The share of B replaced by Al is varied until the mean nearest-neighbour distance of BN (wurtzite) lies within 0.020 Å of 1.700 Å. The mean nearest-neighbour distance is obtained with PBE in the unnamed plane-wave code. Only the settings 0, 16.7, 66.7, 83.3 and 100 % are available for calculation.

The search starts at 0 %, which gives 1.567 Å.

A value that is too low at the end of the range leaves only one direction open. This was the case for the first run. The next run used 66.7 %. The calculation gave 1.702 Å.

This is within the tolerance. The search is complete.